The question was which of 12 crystals of space group P4/nmm had a density of 8.60 g/cm³, within 0.40 g/cm³. The density was calculated with AM05 in VASP 6.6.1, one candidate at a time.

The mean atomic mass of each candidate was already known and is listed in the following table.

```json
[
  {"candidate": "KCdSb", "mean atomic mass (u)": 91.1},
  {"candidate": "BaMgSi", "mean atomic mass (u)": 63.2},
  {"candidate": "Cu2Sb", "mean atomic mass (u)": 83.0},
  {"candidate": "FeRu", "mean atomic mass (u)": 78.5},
  {"candidate": "CoPdGe", "mean atomic mass (u)": 79.3},
  {"candidate": "KLiSe", "mean atomic mass (u)": 41.7},
  {"candidate": "TaMo", "mean atomic mass (u)": 138.4},
  {"candidate": "NiIrGe", "mean atomic mass (u)": 107.8},
  {"candidate": "HfSiS", "mean atomic mass (u)": 79.5},
  {"candidate": "WMo", "mean atomic mass (u)": 139.9},
  {"candidate": "CaZn2Ga2", "mean atomic mass (u)": 62.1},
  {"candidate": "NiRuGe", "mean atomic mass (u)": 77.5}
]
```

The selection was guided by earlier results for crystals of space group P4/nmm, in which the density was mostly higher where the mean atomic mass was higher.

For KLiSe, the first candidate, the density was 2.84 g/cm³. As the value was below the target, Cu2Sb was calculated next, having a higher mean atomic mass, 83.0 u. It gave 8.75 g/cm³. With this, the crystal in question had been found, and the search concluded.